### Search among point defects in crystals that contain ruthenium for a given substitution energy

The question is which of 12 point defects in crystals that contain ruthenium has a substitution energy of 1.78 eV, within 0.10 eV. The substitution energy is calculated for one candidate at a time with PBEsol in GPAW. The following table lists the previously calculated change in volume per atom of each candidate.

| candidate | crystal structure | defect | change in volume (%) |
|---|---|---|---|
| AlCuRu | half-Heusler | Ga-doped, cell of 24 atoms | 0.0 |
| Ni2Ir3RuSi3 | P3m1 | Ag-doped, cell of 36 atoms | 0.9 |
| RuTe2 | Pa-3 | Bi-doped, cell of 24 atoms | 6.4 |
| Al2NiAgRu | I4mm | Pt-doped, cell of 25 atoms | -0.6 |
| TiVRuC | P-3m1 | Se-doped, cell of 32 atoms | 3.7 |
| Al2Ru | I4/mmm | Ag-doped, −0.5% biaxial strain in the (001) plane, cell of 27 atoms | 0.6 |
| RuSb2 | Pnnm | Bi-doped, cell of 24 atoms | 0.7 |
| NbAlRu2 | Heusler | Hg-doped, cell of 32 atoms | 1.2 |
| PtRu2 | R32 | Au-doped, cell of 24 atoms | 1.4 |
| AlRu | CsCl type | In-doped, cell of 32 atoms | 1.5 |
| RuSi | CsCl type | Ge-doped, cell of 32 atoms | 0.6 |
| NiRuSi2 | P4/mmm | Pd-doped, cell of 32 atoms | 0.8 |

Since earlier results for point defects in crystals that contain ruthenium show that a higher substitution energy is mostly found together with a larger change in volume per atom, the candidates were chosen accordingly. The first candidate is Pt-doped Al2NiAgRu, for which a substitution energy of -1.06 eV is obtained. To bring the result up, Se-doped TiVRuC was tried, having a larger change in volume per atom of 3.7 %. It gives 2.89 eV. This is too high, so a crystal with a smaller change in volume per atom is taken next: In-doped AlRu, with a change in volume per atom of 1.5 %. It gives 1.82 eV. The search therefore stops here, since this is the crystal that was sought.